**Finding the biaxial strain in the (001) plane that gives CsF (rock salt) the minimum direct gap we want**

For CsF (rock salt), we look for the biaxial strain in the (001) plane that brings the minimum direct gap to 5.55 eV, within 0.01 eV. Each run uses PBEsol in Quantum ESPRESSO 7.5. Here the calculations cover 0, +1.5, +3 and +4.5 % and no other settings.

We start at 0 % and get 5.64 eV. Starting at an end of the range, we get a value that is too high. That leaves one direction to search in. +1.5 % comes next and gives 5.57 eV. The last step helps but doesn't reach the target, so we continue to +3 %. That gives 5.50 eV. No setting does the job. The neighbours +1.5 % and +3 % bracket 5.55 eV, but both miss the tolerance. Of the two, +1.5 % gets nearest, with 5.57 eV. Interpolating linearly between them, we would hit 5.55 eV at about +1.9 %.